So, for Mg5ZnTe6 (P-31m): which strain along [0001] under uniaxial stress brings its transverse strain to 0.257 %, to within 0.050 %? We'll work it out with PBEsol, using VASP. The runs are limited to -2, -1, +1 and +2 %, with nothing in between.

At +1 %, the result is -0.247 %. So far the result is too low. The physics helps here: a crystal that is stretched in one direction usually shrinks across it. Following that, we pick -1 %, which comes out at 0.258 %. That's within the tolerance of the target, so we can stop here.